## Tuning the mean nearest-neighbour distance of Pb3TeS2 (I4/mmm) through the strain along [001] under uniaxial stress

The aim of this part of the work was to locate the strain along [001] under uniaxial stress for which the mean nearest-neighbour distance of Pb3TeS2 (I4/mmm) equals 2.9106 Å within a tolerance of 0.0020 Å. The calculations were carried out with LDA in VASP 6.6.1. Since runs are possible only at -1.5, -1, -0.5 and 0 %, the answer is restricted to these values.

The search started from 0 %, which gives a value of 2.9223 Å.

It is known that stretching a crystal usually moves its atoms apart. As the current result was too high, this pointed to -1 % as the next setting, and the run there gave 2.9013 Å.

From a linear estimate through the previous two runs, the target should lie at about -0.56 %. The closest setting that can be used is -0.5 %, and it gives 2.9118 Å.

This is close enough to the target of 2.9106 Å to fall within the tolerance, which ended the search.